# Finding the thickness of a film with (100) faces at which SnO2 (rutile) reaches a target minimum direct gap

The minimum direct gap of SnO2 (rutile) depends on the thickness of a film with (100) faces. Using PBE+D3(BJ) in VASP 6.6.1, we search for the setting that brings it to 1.441 eV, within 0.030 eV. The crystal structures had been relaxed with PBE before these calculations. Each run must use one of the following settings: 4.8, 7.2, 9.6 and 12 Å.

A first calculation is made at 7.2 Å. The result is 1.635 eV. The result exceeds the target. With only one run, the direction is not yet known, so 12 Å is tried next, giving 1.323 eV. The target is bracketed by the runs at 7.2 Å and 12 Å. A run at 9.6 Å, which lies between them, gives 1.456 eV. Since this is within the tolerance, the search is complete.